Problem: find the biaxial strain in the (0001) plane for which the calculated mean nearest-neighbour distance of Y2O3 (P-3m1) lies within 0.002 Å of 2.285 Å. Method: PBEsol, in SIESTA. Only the following settings are available for runs: 0, +0.8, +1.6 and +2.4 %.

At 0 %, the starting point, the result is 2.262 Å. At this stage the value is too low. Physics helps with the next step: stretching a crystal usually moves its atoms apart. We therefore choose +1.6 %, which gives 2.284 Å. This result is close enough to the target of 2.285 Å, and we stop here after two runs.